Finding a crystal with a chosen maximum gap near the Fermi level among point defects in crystals that contain lutetium

The task is to find, among 12 point defects in crystals that contain lutetium, a crystal whose maximum gap near the Fermi level is 2.528 eV within 0.100 eV. The calculations use r2SCAN in the unnamed plane-wave code. They are done one candidate at a time. Previous calculations already give one property for each candidate. That property is the distance to the site's neighbours. The table shows it.

| candidate | crystal structure | defect | mean distance to neighbours (Å) |
|---|---|---|---|
| Lu4S5O | C2 | 20% As | 2.8651 |
| SrLu2O4 | Cmcm | In-doped, cell of 28 atoms | 2.6120 |
| Lu3GaO6 | R-3 | Pb-doped, cell of 40 atoms | 2.2702 |
| LuYTa2O8 | C2 | 6.25% N | 1.9927 |
| LuAsO4 | I4_1/amd | Ge-doped, cell of 48 atoms | 1.7468 |
| LuAlGa2O6 | R3 | Mg-doped, cell of 40 atoms | 2.0595 |
| LaLuF6 | P2/m | Hf-doped, cell of 32 atoms | 2.2168 |
| Lu2TaNbO8 | P2 | N-doped, cell of 24 atoms | 1.9896 |
| RbLuSO | R3m | Cl-doped, cell of 28 atoms | 2.7605 |
| LuTa2InO8 | P2 | Hf-doped, cell of 48 atoms | 2.1065 |
| LuScSi2O7 | C2 | Cl-doped, cell of 33 atoms | 2.0912 |
| LuGaO3 | P6_3cm | Ti-doped, cell of 30 atoms | 2.1688 |

Earlier results on point defects in crystals that contain lutetium help here. Where the distance to the site's neighbours is larger, the maximum gap near the Fermi level is mostly smaller. The next candidate is chosen on this basis. The first candidate is Hf-doped LaLuF6. Its maximum gap near the Fermi level comes out as 6.485 eV. Above the target, so we move to a larger distance to the site's neighbours. Lu4S5O with 20% As (2.8651 Å) yields 0.950 eV. Linear estimate from the last two results: distance to the site's neighbours about 2.6803 Å. Closest remaining candidate In-doped SrLu2O4 (2.6120 Å) gives 1.479 eV. We are below the target. We pick a crystal with a smaller distance to the site's neighbours. That is Pb-doped Lu3GaO6, with 2.2702 Å, and it gives 1.929 eV. The search ends here without a match. From the results so far and the rule that guided the search, the wanted crystal should have a distance to the site's neighbours between 2.2168 Å and 2.2702 Å. None of the untried candidates has a distance to the site's neighbours in that range. The closest result was that of Pb-doped Lu3GaO6, at 1.929 eV.